## A target longitudinal speed of sound among crystals of two elements

Which of 12 crystals of two elements has a longitudinal speed of sound of 6.4 km/s, within 0.2 km/s? We calculate the longitudinal speed of sound with MACE-MPA-0 in MACE, one candidate after another.

The following table shows the mean nearest-neighbour distance of each candidate, taken from earlier calculations.

| candidate | structure | mean nearest-neighbour distance (Å) |
|---|---|---|
| B6Sb | R-3m | 1.8372 |
| SiO2 | rutile | 1.7791 |
| HfOs | CsCl type | 2.8184 |
| SnS | rock salt | 2.9295 |
| Si9Ge5 | R3m | 2.3887 |
| ErAl2 | cubic Laves | 2.9295 |
| Cd3As2 | Ia-3 | 2.6913 |
| GaFe5 | Cmmm | 2.4879 |
| ZnO | P4_2/mnm | 1.9726 |
| RhPb | P6/mmm | 2.8110 |
| V2Mo | cubic Laves | 2.6114 |
| TaAs2 | I4/mmm | 2.7687 |

Among crystals of two elements, a larger mean nearest-neighbour distance mostly goes with a lower longitudinal speed of sound, according to earlier results. The search uses this to pick the next candidate.

For the first candidate, RhPb, the calculation yields 3.7 km/s. This is too low, so we turn to a crystal with a smaller mean nearest-neighbour distance: Si9Ge5, with 2.3887 Å, which gives 6.4 km/s. This crystal meets the target of 6.4 km/s, and the search stops.